Target: a volume per atom of 15.83 Å³ (within 0.02 Å³) for TaSiAs (P4/nmm). The biaxial strain in the (001) plane is varied and each setting is calculated with PET-OMAD-S in UPET. The answer is limited to the computed settings, which are -0.5, 0, +0.5 and +1 %.

The search begins at +0.5 % with a result of 15.95 Å³.

The value so far is too high. Since stretching a crystal usually gives it more volume, the next run uses 0 %, which gives 15.84 Å³.

This satisfies the tolerance. No more settings are tried.